# Screening crystals that contain selenium for a target volume per atom

We search 12 crystals that contain selenium for one with a volume per atom of 21.50 Å³. A deviation of up to 0.40 Å³ is accepted. Each candidate is calculated in turn with SevenNet-l3i5 in SevenNet. The mean atomic mass of all candidates is already available. It is listed below.

```
candidate,structure,mean atomic mass (u)
GaCdSbSe,R3m,96
ZnCdTeSe,P3m1,96
Ag3AsSe3,R3c,91
NbSeF2,P4/mmm,52
Sn4Se3S,P4/mmm,93
Sr2Au2SeSF2,P4mm,90
ScInSe3,R-3c,79
Zn6Be2TeSeS6,Pm,51
Mg2PbTe2Se,Imm2,98
Cu3TeSe2,P3m1,79
ZrHf2TiSe8,I-4,94
ZnSeO4,Cmcm,35
```

For crystals that contain selenium, earlier results link mean atomic mass and volume per atom. When the mean atomic mass is higher, the volume per atom is mostly larger as well. This guides the search.

The first crystal tried is Zn6Be2TeSeS6. The result is 20.39 Å³. This is below the target. A higher mean atomic mass should help. NbSeF2 has a mean atomic mass of 52 u, and its result is 21.50 Å³. The result lies within the tolerance. So this is the crystal sought.